At which pressure does the density of Sn3PbTe4 (Pm-3m) reach 7.015 g/cm³, to within 0.040 g/cm³? Calculations with r2SCAN in GPAW 26.7.0 answer this. No setting other than 0, 1.5, 3 and 6 GPa can be run.

Starting at 0 GPa, the value comes out at 6.797 g/cm³. 1.5 GPa is tried next because the value so far is too low and pressure raises the density. The result is 7.018 g/cm³. This lies close enough to the target of 7.015 g/cm³, and the search stops after two runs.